The task in this exercise is to find the biaxial strain in the (001) plane that brings the density of AuTe2I (Pmma) to 7.45 g/cm³, to within 0.02 g/cm³, using r2SCAN as implemented in VASP 6.6.1. Calculations are available only at the following settings: -2.4, -1.2, 0, +1.2 and +2.4 %.

Starting at −1.2 %, the calculation yields 7.63 g/cm³. Recall that stretching a crystal usually lowers its density. The value so far being too high, the next run takes +1.2 %, and the result is 7.44 g/cm³. This is within the tolerance, so the search ends. An interpolated estimate for exactly 7.45 g/cm³ is about +1.07 %.